### Adjusting biaxial strain in the (0001) plane to reach a target volume per atom for SiC2 (P-3m1)

At which biaxial strain in the (0001) plane does the volume per atom of SiC2 (P-3m1) come to 9.28 Å³ within 0.01 Å³? This was determined from a series of Tersoff calculations performed with LAMMPS 22 Jul 2025. Runs are available at -1, -0.5, 0, +0.5 and +1 % and at no other settings.

At 0 %, the calculated value is 9.39 Å³. The value obtained so far is too high. Since stretching a crystal usually gives it more volume, the next run was made at -0.5 %, which gives 9.32 Å³. From the last two runs, a linear estimate puts the target at approximately -0.79 %. At -1 %, the closest available setting, the value is 9.28 Å³. This lies within the tolerance, and the search ends here.

The table below lists all the calculations described above in the order in which they were carried out.

| strain (%) | volume per atom (Å³) |
|---|---|
| 0 | 9.39 |
| -0.5 | 9.32 |
| -1 | 9.28 |